Sc2ZrAs2Se2 (Pmmm): which biaxial strain in the (001) plane gives a density of 5.24 g/cm³, to within 0.02 g/cm³? Calculations with LDA in VASP 6.6.1 should answer this. Calculations are limited to the settings -2, -1, 0, +1 and +2 %.

At 0 % the result is 5.43 g/cm³. The result is too high, and stretching a crystal usually lowers its density. Moved to +1 % accordingly, which gives 5.34 g/cm³.

From a linear estimate the target lies at about +2.1 %. The run at +2 %, as near as is available, gives 5.25 g/cm³. This is close enough to 5.24 g/cm³, so the search ends here, after three runs.